## Estimated Vickers hardness as the selection criterion among crystals of two elements

Which of 13 crystals of two elements has an estimated Vickers hardness of 9.5 GPa, within 0.4 GPa? To answer this, CHGNet 0.3.0 calculations in the chgnet package were run for one candidate at a time.

Earlier calculations had already given the mean nearest-neighbour distance for every candidate. These values are shown in the table.

| candidate | structure | mean nearest-neighbour distance (Å) |
|---|---|---|
| Si5Ge3 | Amm2 | 2.39 |
| InAs | wurtzite | 2.68 |
| GaN | wurtzite | 1.96 |
| Ge7Sn | P-43m | 2.52 |
| GaAs | wurtzite | 2.47 |
| GaP | R-3m | 2.36 |
| BAs | zinc blende | 2.10 |
| BP | wurtzite | 1.96 |
| GaSb | wurtzite | 2.69 |
| GaP | wurtzite | 2.38 |
| AlN | wurtzite | 1.90 |
| AlAs | zinc blende | 2.48 |
| Si3N4 | I-43d | 1.76 |

The search drew on earlier results for crystals of two elements, in which a larger mean nearest-neighbour distance mostly coincided with a lower estimated Vickers hardness. First, AlAs was calculated. Its estimated Vickers hardness came out as 0.9 GPa. Too low. A smaller mean nearest-neighbour distance was sought, and GaN, at 1.96 Å, gave 9.7 GPa. This was the crystal sought, and the search for 9.5 GPa ended after two runs.